Using vdW-DF3-opt2 in Quantum ESPRESSO, we look for the biaxial strain in the (001) plane at which the band gap of Ta3NbO10 (Cm) comes to 1.96 eV, with a tolerance of 0.01 eV. The crystal structures come from an earlier relaxation with HSE06. We can only run the calculations at -1.6, -0.8, 0, +0.8 and +1.6 %.

We start at +0.8 % and obtain 1.92 eV.

The value lies below the target. Since a single run does not tell us the direction, we try 0 % next and obtain 1.99 eV.

The search ends here without a setting that works. Between 0 % and +0.8 % the result crosses 1.96 eV, but both values fall outside the tolerance. Of the two, 0 % comes closest with 1.99 eV. A straight line between them hits the target at roughly +0.34 %.